# Selection of a crystal with a given effective electron mass from sheets that contain antimony

For 9 sheets that contain antimony, the effective electron mass is computed one by one with PBE using GPAW, until a value of 0.14 mₑ within 0.01 mₑ is found. The crystal structures were relaxed beforehand with PBEsol. The band gap of each candidate is known from earlier calculations and is listed in the following table.

```json
[
  {"candidate": "GaIn2Sb3S9", "band gap (eV)": 1.1},
  {"candidate": "Bi2Sb2Te5Se", "band gap (eV)": 0.7},
  {"candidate": "ScSbSe3", "band gap (eV)": 1.2},
  {"candidate": "HgSbSeS2", "band gap (eV)": 1.1},
  {"candidate": "HgSbSe2S", "band gap (eV)": 0.8},
  {"candidate": "Sb2Te2S", "band gap (eV)": 0.9},
  {"candidate": "HgSbS3", "band gap (eV)": 1.3},
  {"candidate": "Hg2Sb2Se5S", "band gap (eV)": 0.7},
  {"candidate": "HgSbSe3", "band gap (eV)": 0.6}
]
```

For sheets that contain antimony, a larger effective electron mass has mostly been found together with a larger band gap in earlier results, and candidates are chosen on this basis. Starting with HgSbSeS2, the result is 0.33 mₑ. Too high a value calls for a smaller band gap, and HgSbSe3, with 0.6 eV, is calculated next, yielding 0.14 mₑ. This is the crystal that was sought, and the search ends after two runs.